You wanted to know at which strain along [010] under uniaxial stress IrWO4 (Cmmm) has a volume per atom of 11.207 Å³, to within 0.008 Å³. I ran PW91 in SIESTA 5.4.2 at several settings to find out. Only -2.4, -1.6, -0.8 and 0 % are available as settings for these runs.

At 0 %, the first result was 11.262 Å³. With the current value too high, and given that stretching a crystal usually gives it more volume, the sensible next step was -0.8 %. It produced 11.213 Å³. That was close enough, so the search ended after two runs.